To find the strain along [1-100] under uniaxial stress at which CaMg2Sb2 (P-3m1) has a minimum direct gap of 1.295 eV (within 0.010 eV), I ran a series of PBE calculations with VASP 6.6.1. The calculations can only be done at -1.2, 0, +1.2 and +2.4 %, not at values in between.

The search begins at 0 %, which gives 1.378 eV. The value is above the target. With only one run there is no way to know which direction helps, so a second calculation at -1.2 % follows and yields 1.461 eV.

Following a linear estimate based on the last two runs, the target lies near +1.2 %. The nearest available choice, +1.2 %, gives 1.291 eV. This is close enough to the target of 1.295 eV, and the search ends after three runs.